Adjusting the thickness of a film with (11-20) faces to obtain the required ionisation energy in AlInSbP (R3m)

For AlInSbP (R3m), the thickness of a film with (11-20) faces is sought at which the ionisation energy equals 5.072 eV within 0.002 eV. The search uses PBE as implemented in GPAW. The available runs are restricted to 4.3, 6.5, 8.6 and 10.8 Å.

Starting at 8.6 Å yields 5.068 eV. This is below the target, and a single run does not show which way to move, so a second run is made at 4.3 Å. It gives 5.301 eV. Since the target falls between the values at 4.3 Å and 8.6 Å, a run at 6.5 Å, which sits between them, comes next. This gives 5.073 eV. The target is reached to within tolerance, and the search ends.